The goal was to identify which of 11 crystals that contain gold has an elastic constant C44 of 58 GPa to within 2 GPa. For this purpose, the elastic constant C44 was calculated with r2SCAN in VASP, one candidate after another. The candidates and their formation energy, taken from earlier calculations, are summarised in the following table.

```json
[
  {"candidate": "ScAuSn (half-Heusler)", "formation energy (eV/atom)": -0.8644},
  {"candidate": "VAu3 (Cu3Au type)", "formation energy (eV/atom)": -0.0050},
  {"candidate": "Al2Au (antifluorite)", "formation energy (eV/atom)": -0.4930},
  {"candidate": "AuPd2Sn (P4/mmm)", "formation energy (eV/atom)": -0.3232},
  {"candidate": "InAu2 (I4/mmm)", "formation energy (eV/atom)": -0.1786},
  {"candidate": "In3AuSb2Te2 (P-4m2)", "formation energy (eV/atom)": -0.2664},
  {"candidate": "AuSi (NiAs type)", "formation energy (eV/atom)": 0.2103},
  {"candidate": "Au7W (Fm-3m)", "formation energy (eV/atom)": 0.4043},
  {"candidate": "AlAuTe2 (I-42d)", "formation energy (eV/atom)": -0.3522},
  {"candidate": "Ca6AuSiN2 (Fm-3m)", "formation energy (eV/atom)": -0.8263},
  {"candidate": "InAu (NiAs type)", "formation energy (eV/atom)": -0.2804}
]
```

Since earlier results for crystals that contain gold show that a lower elastic constant C44 is mostly found where the formation energy is higher, the search was directed accordingly.

For the first candidate, AuPd2Sn, we obtain an elastic constant C44 of 46 GPa. As the value lies below the target, the search continued with Al2Au, which has a lower formation energy of -0.4930 eV/atom and gives 58 GPa. This crystal is therefore the one sought, and the search ended after two runs.